# Target band gap: a search over crystals of three elements

Which of 15 crystals of three elements has a band gap of 4.33 eV, within 0.20 eV? We compute the band gap one candidate at a time with AM05 in VASP. Prior to these runs, each structure was relaxed with r2SCAN.

Each candidate with its known mean atomic mass:

```
candidate                   mean atomic mass (u)
MgRh2O4 (spinel)                            42.0
Al2CoPd6 (Cm)                               83.5
CaMoO4 (I4_1/a)                             33.3
GaAlN2 (Cm)                                 31.2
HgPb2H6 (I4/mmm)                            69.0
Mg2Zn5O7 (R3m)                              34.8
Sc2GeO5 (C2/c)                              30.3
CsPbCl3 (cubic perovskite)                  89.3
Si5Ge2C3 (Cm)                               32.2
Cu2GeTe3 (Imm2)                             97.1
Pd5Pt3Mo4 (C2)                             125.1
HfGeO4 (P-6m2)                              52.5
Li3PO4 (Pnma)                               14.5
FeRu5Sn6 (C2/m)                            106.1
ZrHf3Re8 (P3m1)                            176.4
```

For crystals of three elements, earlier results mostly pair a higher mean atomic mass with a smaller band gap, and this guides the search.

The first candidate is CsPbCl3, with a band gap of 2.05 eV. Too low. Next is MgRh2O4, with the lower mean atomic mass of 42.0 u, giving 1.05 eV. Contrary to the rule of thumb, MgRh2O4 moved the result away from the target. The mean atomic mass alone does not decide, and the search continues. Since the value is too low, we pick Li3PO4 with its lower mean atomic mass (14.5 u) and obtain 6.11 eV. A linear estimate from the last two results points to a mean atomic mass near 24.2 u, so we take Sc2GeO5 (30.3 u), the nearest remaining, and get 4.32 eV. The result is within tolerance, so this is the crystal sought, and the search ends after four runs.